Finding the biaxial strain in the (001) plane that gives BiSbSeO2 (Cmmm) a chosen density

This section searches for the biaxial strain in the (001) plane that brings the density of BiSbSeO2 (Cmmm) to 8.71 g/cm³, to within 0.01 g/cm³, using PBEsol calculations in GPAW 26.7.0. Only the settings -2.25, -1.5, -0.75 and 0 % are available for runs.

Starting at 0 %, the calculation gives 8.42 g/cm³. Here the value is too low, and stretching a crystal usually lowers its density. This points to -1.5 % as the next setting, which yields 8.61 g/cm³. Drawing a straight line through the two latest points puts the target at roughly -2.29 %. At -2.25 %, the nearest available setting, the result is 8.71 g/cm³. The result lies within the tolerance, and the search stops here.

For reference, all of these runs are collected in the following table in the order they were carried out.

| strain (%) | density (g/cm³) |
|---|---|
| 0 | 8.42 |
| -1.5 | 8.61 |
| -2.25 | 8.71 |